Here the goal is a density of 4.17 g/cm³ for CoCO3 (R-3c), to within 0.01 g/cm³, by adjusting the strain along [0001] under uniaxial stress. I did the calculations with PBE in the unnamed code. Runs are only possible at -1.5, 0, +1.5 and +3 %, so I'll stick to those.

At 0 % the first calculation gives 4.14 g/cm³. So far the value is too low. We know that stretching a crystal usually lowers its density, so the next setting I tried was -1.5 %. It gave 4.17 g/cm³. That meets the target within the tolerance, after two runs.